Target: a volume per atom of 13.01 Å³ for RuSi (P2_13), to within 0.01 Å³, by varying the strain along [110] under uniaxial stress. Calculations were done with PET-OMAD-S in UPET 0.3.1. We can carry out calculations at 0, +0.8, +1.6 and +2.4 %, and at no other settings.

The run at 0 % comes out at 12.88 Å³. At this stage the value is too low. Given that stretching a crystal usually gives it more volume, the next setting is +1.6 %, at 12.96 Å³.

Drawing a straight line through the last two results suggests about +2.60 %. The nearest setting we can use is +2.4 %, giving 13.01 Å³. Close enough to 13.01 Å³, so the search is complete.